# A crystal with the wanted electron affinity among films that contain titanium

The aim is to find, among 13 films that contain titanium, one with an electron affinity of 5.99 eV, within 0.10 eV. We calculate the electron affinity for one candidate at a time with PBEsol in GPAW. Earlier calculations have already provided the band gap for all candidates. They are:

| candidate | crystal structure | film | band gap (eV) |
|---|---|---|---|
| Ti2CO2(100) | I-4m2 | 9.8 Å | 0.18 |
| Ti2N2O(110) | Cmc2_1 | 15.4 Å | 2.12 |
| BaTiSe3(11-20) | P3m1 | 4.5 Å | 1.63 |
| TiS2(110) | I-42d | 7.6 Å | 1.11 |
| CaTiO3(001) | Pnma | 10.7 Å | 2.77 |
| Ti3Zn2O8(0001) | R-3m | 14.1 Å | 2.25 |
| ZrTiS4(010) | P2_1/m | 5.5 Å | 0.49 |
| BaSrHfTiO6(100) | I-4 | 8.5 Å | 2.85 |
| Sr2HfTiO6(100) | I4/m | 11.2 Å | 3.05 |
| TiMoN2O2(001) | C2/m | 12.6 Å | 1.31 |
| BaSrTiO4(100) | I4mm | 5.9 Å | 1.78 |
| Ti5S2O8(001) | – | 12 Å, S at the surface | 0.91 |
| TiO2(001) | P4_2/mnm | 4.4 Å | 1.39 |

Among films that contain titanium, a larger band gap has mostly gone with a smaller electron affinity in earlier results, and the search uses that as a guide.

First up is BaSrHfTiO6(100). Its electron affinity comes out at 3.18 eV.

Since that is too low, we pick Ti5S2O8(001), whose band gap is smaller at 0.91 eV. Its result is 6.00 eV.

So this is the crystal we were looking for.